## Finding the thickness of a film with (10-10) faces at which PtTeSe (P-3m1) reaches the wanted density of states near the Fermi level

We want to know at which thickness of a film with (10-10) faces the density of states near the Fermi level of PtTeSe (P-3m1) comes to 0.246 states/eV per atom, give or take 0.010 states/eV per atom. The calculations were done with r2SCAN in the unnamed plane-wave code. The structures used here come from an earlier relaxation with PBEsol, not with the method used for these values. I should say that runs are possible at 6.8, 10.2, 13.6 and 17 Å and at nothing in between.

The first run, at 13.6 Å, gave 0.322 states/eV per atom. This is above the target, but a single run doesn't show which way to move. A second run at 17 Å gave 0.400 states/eV per atom.

Since the last step took the result further from the target, the next run was at 10.2 Å, in the opposite direction. It gave 0.251 states/eV per atom. This result is close enough to 0.246 states/eV per atom, so no further runs are needed. The search took three runs in total.